We looked for a crystal among 12 crystals that contain aluminium whose bulk modulus is 74.7 GPa, within 6.0 GPa, calculating one candidate at a time using PET-OMAD-S in UPET 0.3.1.

Previous calculations already provide the formation energy for all candidates. They are collected in the table.

```
candidate	structure	formation energy (eV/atom)
AlSb	rock salt	0.03
AlBSbN	R3m	-0.28
Sc3AlInN5	R3m	-1.43
AlInS3	R32	-0.81
TiAlAu	half-Heusler	-0.45
AlGaCu	Pmmm	-0.01
YAlGaInN4	Cm	-0.78
Sc2AlGaN4	P4/mmm	-1.31
AlCuAg	half-Heusler	0.11
Al2CdTe2Se2	Ama2	-0.53
AlIn4BBi4P2	C222	0.17
TaAl7CuMo2	Cm	-0.25
```

Among crystals that contain aluminium, a higher formation energy has mostly gone with a lower bulk modulus in earlier results, and the search uses this. A first calculation for AlBSbN yields a bulk modulus of 122.5 GPa. Too high, so we looked for a higher formation energy. The choice is AlCuAg, whose formation energy is 0.11 eV/atom, and the result is 94.2 GPa. The result lies above the target. We therefore moved to a higher formation energy and tried AlIn4BBi4P2 (0.17 eV/atom), which gives 48.8 GPa. After three runs, the search stops without a match. Going by the results so far and the rule that guided the search, the crystal we want should have a formation energy between 0.11 eV/atom and 0.17 eV/atom, but none of the candidates not yet computed falls in that range. The closest result came from AlCuAg, at 94.2 GPa.